**Finding the pressure at which TiSi (Pnma) reaches a target lattice parameter c**

Using SevenNet-0 in SevenNet, we search for the pressure at which the lattice parameter c of TiSi (Pnma) equals 4.9543 Å within 0.0070 Å. The settings you can choose from are 0, 5, 10 and 20 GPa, and nothing in between can be run.

Starting at 20 GPa, we obtain 4.8515 Å. So far the value is too low. Since pressure usually shortens the lattice parameters, the next run uses 5 GPa, which gives 4.9554 Å.

With 4.9554 Å at 5 GPa, the target of 4.9543 Å is met after two runs. By interpolation, the setting for exactly 4.9543 Å is about 5.16 GPa.